For KLaSn2O6 (P4/mmm), I need the biaxial strain in the (001) plane that brings the mean nearest-neighbour distance to 2.2159 Å, within 0.0010 Å. The runs use SevenNet-l3i5 in SevenNet. The available settings are 0, +1, +2 and +3 %, and nothing in between.

The first run, at +3 %, gives 2.2335 Å.

So far the result is too high. I know that stretching a crystal usually moves its atoms apart. That points to +1 %, and there I got 2.2162 Å. This result is within the tolerance, so no further runs are needed.